The aim is to locate the share of Pt replaced by Au for which the lattice parameter a of SrPtAs (P6_3/mmc) comes to 4.34 Å within 0.01 Å, using PBE in the unnamed code. Only 0, 25, 62.5, 75 and 100 % are available as settings for the runs.

A first calculation at 62.5 % comes out at 4.43 Å. The value is above the target. With only one run there is no way to know which direction helps, so a second calculation at 75 % follows and yields 4.45 Å. A straight line through the last two runs reaches the target at about 6 %. The nearest available setting is 0 %, which gives 4.29 Å. Drawing a straight line through the two most recent points puts the target near 23 %, so the next run is at 25 %, the closest setting available, and it yields 4.34 Å. That falls within the tolerance, so no further runs are needed.